The question is which of 8 crystals that contain silicon has a Debye temperature of 300.35 K, within 10.00 K. The Debye temperature is calculated for one candidate at a time with PET-OMAD-S in UPET 0.3.1. Each candidate's volume per atom, known from earlier calculations, appears in the following table.

| candidate | structure | volume per atom (Å³) |
|---|---|---|
| Cu2HgSiS4 | I-42m | 18.744 |
| HfSi2 | Cmcm | 15.909 |
| W2Si3Ge | Amm2 | 13.760 |
| SiGe | R-3m | 21.226 |
| Si3Ge3Pb2 | Cm | 25.366 |
| ZrNbSiGe | Pmm2 | 17.178 |
| ZrTi3Si4 | Pmmm | 14.976 |
| Li6CrSiO8 | Pm | 10.223 |

Earlier results for crystals that contain silicon show that those with a larger volume per atom mostly have a lower Debye temperature, and this guides the choice.

1. A first calculation, for Li6CrSiO8, yields a Debye temperature of 580.66 K.
2. This is too high, so a crystal with a larger volume per atom is next: SiGe, with 21.226 Å³. It gives 406.13 K.
3. Too high. Next comes Si3Ge3Pb2, whose volume per atom is larger, at 25.366 Å³, and its result is 246.55 K.

Here the screening comes to an end with no hit. The rule behind the search, together with the results so far, calls for a volume per atom between 21.226 Å³ and 25.366 Å³, and the list of untried candidates holds none in that range. With 246.55 K, the value for Si3Ge3Pb2 was the closest.